**Which pressure brings the minimum direct gap of CO2 (Cmce) to a set value**

Using optB86b-vdW in VASP, we calculate the minimum direct gap of CO2 (Cmce) at several values of the pressure until it reaches 7.31 eV, within 0.01 eV. Here the available settings are 0, 0.5, 1 and 2 GPa, and results exist for no others.

We begin at 0 GPa and obtain 7.01 eV. We started at one end of the available settings, and the value there is too low. Only the settings on the opposite side can help, so the next run uses 0.5 GPa and yields 7.10 eV. Taking the last two runs as points on a straight line puts the target at roughly 1.67 GPa. Running at 2 GPa, as near to that as the settings allow, gives 7.31 eV. With 7.31 eV at 2 GPa, the target of 7.31 eV is met, and the search ends after three runs.

For reference, all of these runs are collected in the following table in the order they were made.

| pressure (GPa) | minimum direct gap (eV) |
|---|---|
| 0 | 7.01 |
| 0.5 | 7.10 |
| 2 | 7.31 |